# GeSn2Te3 (P-3m1): setting the mean nearest-neighbour distance through the choice of strain along [1-100] under uniaxial stress

Which strain along [1-100] under uniaxial stress brings the mean nearest-neighbour distance of GeSn2Te3 (P-3m1) to 3.056 Å, within 0.001 Å? Calculations with PET-OMAD-S in UPET 0.3.1 can answer this. It should be said that the calculations are restricted to -1.2, 0, +1.2 and +2.4 %.

At 0 %, the calculation gives 3.052 Å.

Because stretching a crystal usually moves its atoms apart, and the current value is too low, the appropriate next step is +1.2 %. The run there gives 3.054 Å.

Linearly, the target would be reached at about +2.4 %. The nearest setting available is +2.4 %, and it yields 3.056 Å.

This lies within the tolerance, so the search ends here.